A target volume per atom in crystals that contain aluminium

Out of 11 crystals that contain aluminium, we want the one with a volume per atom of 19.65 Å³, give or take 0.60 Å³. Each candidate gets its own PET-OMAD-S+D3(BJ) run in UPET 0.3.1. We don't have to calculate the mean atomic mass. It's already known for every candidate:

| candidate | mean atomic mass (u) |
|---|---|
| AlB2N3 (Amm2) | 15.10 |
| AlIn3Sb3As (R3m) | 101.46 |
| AlIn2As3 (P3m1) | 80.23 |
| Al2GaSb2As (Imm2) | 73.69 |
| Al2Ga3P5 (R3m) | 41.80 |
| Sc3AlInN5 (Cm) | 34.67 |
| AlGa3P4 (P-4m2) | 45.01 |
| AlGa3B4P4N4 (P-6m2) | 28.71 |
| ScAlB10N12 (Imm2) | 14.51 |
| YAlO3 (P3m1) | 32.78 |
| AlB2Sb3 (C222_1) | 68.98 |

We look at earlier results for crystals that contain aluminium. Those with a higher mean atomic mass mostly show a larger volume per atom. So we choose with that in mind.

We start with AlIn3Sb3As. Its volume per atom comes out at 30.36 Å³. That's above the target. We go for a lower mean atomic mass: Al2GaSb2As, with 73.69 u. Result: 25.95 Å³. From the last two points, a straight line gives a mean atomic mass of roughly 34.02 u. Sc3AlInN5 is closest among the rest, at 34.67 u. We get 10.63 Å³. The value is too low, so we move to a higher mean atomic mass. We take AlB2Sb3 (68.98 u) and get 20.60 Å³. Above target. Next is AlGa3P4, whose mean atomic mass is lower, at 45.01 u. We get 19.65 Å³. That matches 19.65 Å³. This is the one. It took five runs.